This search looked for a crystal among 11 crystals of space group I4/m whose maximum zone-centre phonon frequency without LO shift was 748.1 cm⁻¹ to within 20.0 cm⁻¹. Each candidate was calculated separately with PBE in the unnamed plane-wave code. Values of mean atomic mass, available in advance for all candidates, are listed here.

```
candidate  mean atomic mass (u)
La2AlRuO6                 50.19
Ga2Te5                   111.06
Sr2HfRuO6                 55.08
Sr2RuSnO6                 49.10
Sr2TaSbO6                 57.39
B2Te5                     94.23
In2Te5                   123.95
Tl2Te5                   149.54
Mg2ZrTiO6                 28.37
ZrTiPb2O6                 64.95
Ba2CaWO6                  59.46
```

Candidates were picked using a trend seen in earlier results for crystals of space group I4/m, where those with a higher mean atomic mass mostly showed a lower maximum zone-centre phonon frequency without LO shift. Starting with B2Te5, the result was 619.3 cm⁻¹. To bring the value up toward the target, ZrTiPb2O6 was taken next for its lower mean atomic mass of 64.95 u. The result was 760.6 cm⁻¹. The tolerance was met with this crystal, and the search ended.